Find the biaxial strain in its plane for which the minimum direct gap of GeAsSe (single layer) is 1.68 eV, to within 0.02 eV. The minimum direct gap comes from PBEsol calculations in GPAW. The available settings are 0, +1, +2 and +3 %. There are no runs at any other setting.

The first run is at +2 % and gives 1.74 eV.

That is too high, and one run does not tell us which way to go. So a second run at 0 %: it gives 1.94 eV.

A linear estimate from the last two runs gives about +2.6 %. The closest available setting is +3 %, and it gives 1.63 eV.

So the target of 1.68 eV is bracketed by the neighbours +2 % and +3 %, yet both fall outside the tolerance. That ends the search with no setting found. +3 % is closest, giving 1.63 eV. On a straight line between the two, the target would sit at about +2.5 %.